At which pressure does the volume per atom of TaNbMo2S8 (P-6m2) reach 18.30 Å³, within 0.06 Å³? To answer this, we ran r2SCAN+D3(BJ) calculations in VASP. The available runs cover 0, 1, 2 and 4 GPa, and nothing in between or beyond.

Starting at 2 GPa, we get 17.97 Å³. So far the result is too low. We know that pressure lowers the volume per atom, so the search moves to 0 GPa. That run gives 18.64 Å³. From the last two runs, a linear estimate gives roughly 1.0 GPa. The next run is at 1 GPa, the nearest available, and gives 18.27 Å³. This is close enough to the target of 18.30 Å³, and the search ends after three runs.